At what strain along [100] under uniaxial stress does RbLiF2 (C2/c) reach a minimum direct gap of 8.595 eV, to within 0.004 eV? To find out, we run HSE06@PBE calculations in GPAW 26.7.0 at several settings. The structures used here were relaxed beforehand with PBEsol. You can choose from -1, 0, +1 and +2 %. Other settings cannot be run.

Running at 0 % first, we obtain 8.653 eV.

That is too high, and one run does not tell us which way to go, so we try +2 % next. It gives 8.596 eV. The result falls within the tolerance, which completes the search.